# Finding the biaxial strain in the (11-20) plane that gives Al2Cu (CdI2 type) a target mean nearest-neighbour distance

At what biaxial strain in the (11-20) plane does the mean nearest-neighbour distance of Al2Cu (CdI2 type) reach 2.5897 Å, within 0.0030 Å? We answer this with PBE calculations in CP2K. The settings open to us are limited to 0, +1.5, +3 and +4.5 %.

We started at 0 %, which gives 2.5721 Å. The value so far is too low. Since stretching a crystal usually moves its atoms apart, the next run uses +3 %, which gives 2.6088 Å.

Linearly, the target should lie near +1.4 %. The closest setting available is +1.5 %, and it gives 2.5907 Å. Close enough to 2.5897 Å, so the search is complete.